## Tuning the band gap of AlBN2 (R3m) through the biaxial strain in the (11-20) plane

The biaxial strain in the (11-20) plane is varied until the band gap of AlBN2 (R3m) lies within 0.01 eV of 3.18 eV. The band gap is obtained with PBE in SIESTA. Only the settings -3, -2, -1 and 0 % are available for calculation.

A first calculation at -2 % gives 3.11 eV. The value lies too low. To find which way to go, the next run is at -3 %, and it gives 3.02 eV. A linear estimate gives about -1.2 %. The nearest setting that can be used is -1 %. It gives 3.16 eV. A larger step in the same direction is needed. The run at 0 % gives 3.18 eV. This result matches the target of 3.18 eV within the tolerance. The search ends here, after four runs.

The runs described above are summarized below in the order in which they were performed.

| strain (%) | band gap (eV) |
|---|---|
| -2 | 3.11 |
| -3 | 3.02 |
| -1 | 3.16 |
| 0 | 3.18 |